A search of crystals that contain mercury for a given formation energy

Which of 9 crystals that contain mercury reaches a formation energy of -0.422 eV/atom, within 0.020 eV/atom? Candidates are calculated one after another with PET-MAD-S 1.6 in UPET.

Mean atomic mass is already known for each candidate:

| candidate | structure | mean atomic mass (u) |
|---|---|---|
| Cd4HgSe5 | P3m1 | 104.51 |
| Mg2Hg3Te4Se | Imm2 | 123.98 |
| CdHg3Te4 | P-4m2 | 153.07 |
| ZnHg3TeSe2S | Pm | 123.09 |
| Cd4HgTe5 | P3m1 | 128.82 |
| Zn3HgSe4 | Cm | 89.08 |
| Cs2CdHgF6 | Fm-3m | 69.28 |
| Hg5Te4Se | I-4 | 159.23 |
| CdHgSeS | P3m1 | 106.01 |

For crystals that contain mercury, earlier results link a higher mean atomic mass to a higher formation energy in most cases. This trend guides which candidate comes next.

The first candidate is Zn3HgSe4, with a formation energy of -0.695 eV/atom.

To raise the value, Cd4HgSe5 (mean atomic mass 104.51 u, so higher) is tried: -0.663 eV/atom.

The result is below target. Next is ZnHg3TeSe2S, with a higher mean atomic mass of 123.09 u, giving -0.338 eV/atom.

The value is too high. CdHgSeS, whose mean atomic mass is lower at 106.01 u, gives -0.519 eV/atom.

The results and the guiding rule place the required mean atomic mass between 106.01 u and 123.09 u, for a target of -0.422 eV/atom. No remaining candidate has a mean atomic mass in that range, so the search ends here. The nearest value obtained was -0.338 eV/atom, for ZnHg3TeSe2S.